This search looks for the biaxial strain in the (11-20) plane that brings the mean nearest-neighbour distance of CuCN (P6mm) to 1.389 Å within 0.002 Å. All runs use r2SCAN in VASP. Runs are possible at -1.2, 0, +1.2 and +2.4 % only, so the answer has to be one of these settings.

A first run is made at +2.4 % and gives 1.400 Å.
So far the result is too high, and because stretching a crystal usually moves its atoms apart, the search moves to 0 %. There the calculation gives 1.378 Å.
Drawing a straight line through the last two results puts the target at about +1.2 %. Of the available settings, +1.2 % is nearest, and it gives 1.389 Å.
With this value inside the tolerance, the search stops after three runs.

For reference, each run described above appears in the following table, in order of execution.

| strain (%) | mean nearest-neighbour distance (Å) |
|---|---|
| 2.4 | 1.400 |
| 0 | 1.378 |
| 1.2 | 1.389 |